Let's find which share of Ta replaced by Nb brings the density of SrTaO3 (cubic perovskite) to 5.8 g/cm³, within 0.1 g/cm³. The calculations use r2SCAN+rVV10 in the unnamed code. The set of possible runs is limited to 0, 33.3, 66.7 and 100 %.

At 66.7 %, the first calculation comes out at 6.6 g/cm³. That's over the target, and a single run doesn't show the direction. So we try 33.3 %, and that gives 7.3 g/cm³. Since the step went the wrong way, the next run goes to the other side, at 100 %, and gives 5.8 g/cm³. That meets the target of 5.8 g/cm³ within the tolerance. The search took three runs in total.